## Finding a set effective electron mass among crystals that contain germanium

Search over 15 crystals that contain germanium for an effective electron mass of 0.405 mₑ, within 0.030 mₑ. Method: LDA. Program: GPAW. One candidate per run. Relaxation of the structures was done earlier, with rev-vdW-DF2. The table below gives the band gap of every candidate. These values come from earlier calculations.

<table>
<tr><th>candidate</th><th>band gap (eV)</th></tr>
<tr><td>GeSnSeS (Pmc2_1)</td><td>0.44</td></tr>
<tr><td>Sc2GeSb2Se7 (P-3m1)</td><td>0.37</td></tr>
<tr><td>ZnGeO2 (C2/m)</td><td>0.83</td></tr>
<tr><td>GeSnO2 (Cmc2_1)</td><td>1.43</td></tr>
<tr><td>GeF2 (Pnma)</td><td>3.98</td></tr>
<tr><td>Ge4TeSeS2 (Pc)</td><td>0.56</td></tr>
<tr><td>GeSnO2 (Pmc2_1)</td><td>0.66</td></tr>
<tr><td>Ge3SnSe4 (Pm)</td><td>0.53</td></tr>
<tr><td>BaGeF4 (P4/nmm)</td><td>3.82</td></tr>
<tr><td>BaGeBr4 (P4/nmm)</td><td>2.17</td></tr>
<tr><td>GePbPBr (Pmn2_1)</td><td>0.40</td></tr>
<tr><td>Ge8Te3Se4S (Pm)</td><td>0.42</td></tr>
<tr><td>Ge3SnO4 (Pm)</td><td>0.94</td></tr>
<tr><td>GeSnO2 (P4mm)</td><td>0.72</td></tr>
<tr><td>Ga2Ge2O5 (P-3m1)</td><td>0.67</td></tr>
</table>

Among crystals that contain germanium, those with a larger band gap mostly have a larger effective electron mass. The search uses this.

1. The first candidate is Sc2GeSb2Se7. Its effective electron mass is 0.264 mₑ.
2. That is too low. So the next candidate has a larger band gap: ZnGeO2, with 0.83 eV. It gives 0.207 mₑ.
3. ZnGeO2 goes against the rule of thumb. Its result is further from the target. The band gap alone does not decide. The search continues. Since the last value falls short of the target, a candidate with a larger band gap is chosen. BaGeBr4 (2.17 eV) gives 0.385 mₑ.

This is the crystal searched for. The search ends.